Among 13 crystals that contain indium, find one with a band gap of 1.19 eV to within 0.06 eV. Each candidate needs its own GLLB-SC calculation in GPAW 26.7.0. The calculations used structures already relaxed with a different method, r2SCAN.

The mean atomic mass is already known for every candidate. It is listed below.

| candidate | structure | mean atomic mass (u) |
|---|---|---|
| AlGa2InP4 | P-42m | 50.64 |
| AlIn3As2P2 | Pmm2 | 72.90 |
| Ga3InN4 | I-42m | 47.50 |
| AlGa2In3P6 | Pm | 58.06 |
| YScIn2N4 | Cm | 52.44 |
| AlInAs2 | P3m1 | 72.91 |
| Al2InAs3 | P3m1 | 65.59 |
| InTlS2 | I4/mcm | 95.83 |
| ScAlGaInAs4 | Pm | 69.52 |
| ZnInSiN3 | Cc | 41.72 |
| InBO3 | R-3c | 34.73 |
| InAgS2 | P-4m2 | 71.70 |
| Al3InP4 | Pmm2 | 39.96 |

We use a rule from earlier results for crystals that contain indium. A higher mean atomic mass usually comes with a smaller band gap. This guides the choice. YScIn2N4 comes first. Its band gap is 2.20 eV. Too high. The next candidate should have a higher mean atomic mass. We take ScAlGaInAs4 (69.52 u), which gives 1.21 eV. This is the crystal we were looking for.